# On the pressure required for a given lattice parameter c of VPt (Pmma)

For VPt (Pmma), the pressure is sought at which the lattice parameter c equals 4.621 Å within a tolerance of 0.003 Å. The calculations are done with MEAM in LAMMPS 22 Jul 2025. The settings for which runs can be made are limited to 0, 2.5, 5 and 10 GPa. Values between or beyond these cannot be calculated.

At 0 GPa, the first calculation yields 4.654 Å. With the value too high, the choice of the next setting follows from physics: pressure usually shortens the lattice parameters. The run at 5 GPa gives 4.620 Å. This lies within the tolerance of the target value, and no further runs are needed. Interpolated between the runs, the value 4.621 Å itself lies at about 4.85 GPa.